The question for MnCoNi2 (Pmmm) is which strain along [100] under uniaxial stress puts its density at 9.032 g/cm³, allowing 0.005 g/cm³ either way. We find out with PBEsol calculations in the unnamed code. Calculations were possible only at -1, -0.5, 0, +0.5 and +1 %.

Our first run is at -1 %, and it comes out at 9.056 g/cm³. The value so far is too high. Since stretching a crystal usually lowers its density, the next setting should lie on the side that corrects this, so we try -0.5 %, which gives 9.031 g/cm³. With this result inside the tolerance, we can stop the search.